# Which strain along [010] under uniaxial stress gives MnFePt2 (Pmmm) the uniaxial stress we want

Take MnFePt2 (Pmmm). Which strain along [010] under uniaxial stress gives it a uniaxial stress of 0.33 GPa, to within 0.10 GPa? We'll find out by running MACE-MPA-0 in MACE 0.3.16. The choices are -1.6, -0.8, +0.8 and +1.6 %. Those are the only settings we can run.

At -0.8 %, the result is -0.46 GPa. That's our starting point.

Right now we are too low. Here is the physics: more stretching needs more tensile stress. That points to +1.6 %. The result is 0.69 GPa.

Draw a straight line through the last two runs. It hits the target at about +0.85 %. The nearest setting we can use is +0.8 %. There we get 0.30 GPa.

This one is within the tolerance. So we are finished. It took three runs.